Which of these 12 films with (11-20) faces reaches a surface energy of 0.504 J/m², within 0.100 J/m²? We find out by running PBEsol in VASP on one candidate after another. The table lists the mean nearest-neighbour distance of each candidate, as known from earlier calculations.

```
candidate	crystal structure	film	mean nearest-neighbour distance (Å)
BaS(11-20)	NiAs type	4.4 Å	2.9457
B3SbAs2(11-20)	P3m1	3.5 Å	2.0123
MgZnO2(11-20)	P-6m2	7.0 Å	1.9617
SnPb4Te5(11-20)	R-3m	4.5 Å	2.9959
Zn5Se2S3(11-20)	R3m	7.7 Å	2.3035
In3SbPN(11-20)	P3m1	4.0 Å	2.3300
Zn3Te2S(11-20)	P3m1	8.3 Å	2.4336
Al2GaSbAs2(11-20)	P3m1	8.3 Å	2.4807
WN2(11-20)	P6_3/mmc	7.3 Å	1.5783
TaNb3N4(11-20)	P-6m2	7.4 Å	2.0891
MgZn2Te3(11-20)	P3m1	6.5 Å	2.6176
LuMg(11-20)	WC type	6.5 Å	3.1937
```

The choice is guided by earlier results for films with (11-20) faces, in which those with a larger mean nearest-neighbour distance mostly have a lower surface energy. Our first calculation, for Zn3Te2S(11-20), gives 0.261 J/m². Since the result is below the target, we pick Zn5Se2S3(11-20), with a smaller mean nearest-neighbour distance of 2.3035 Å. Result: 0.420 J/m². Close enough to 0.504 J/m². This crystal is the one we were after.